Crystals that contain titanium with a given formation energy

Which of 12 crystals that contain titanium has a formation energy of −0.520 eV/atom, within 0.100 eV/atom? The formation energy is calculated with r2SCAN in VASP, one candidate at a time. Earlier calculations give the mean nearest-neighbour distance of each candidate, listed below.

```
candidate,structure,mean nearest-neighbour distance (Å)
HfTi2Mo3N6,P3m1,2.164
Ba2TiPbO6,Pmm2,2.152
ZrTiO4,I-4m2,1.986
Ti3Be2Ga,P-3m1,2.569
TiAlMoC,P-3m1,2.274
Ti3TaNb4Ru8,P4mm,2.672
TiCrSiC,R3m,2.148
SrTiGaIr,F-43m,2.863
Ti2Cu3,I4/mmm,2.589
TiNbO4,Cmmm,1.987
Ti3GeSnC3,P4/mmm,2.267
HfTi2W3N6,P3m1,2.174
```

The candidates are crystals that contain titanium. Earlier results for crystals that contain titanium indicate that a larger mean nearest-neighbour distance mostly comes with a higher formation energy, and this guides which candidate is tried.

1. ZrTiO4 comes first and gives −3.519 eV/atom.
2. The next candidate, Ti3TaNb4Ru8, has a larger mean nearest-neighbour distance of 2.672 Å and gives −0.492 eV/atom.

The value lies within the tolerance, so this crystal is the answer to the search.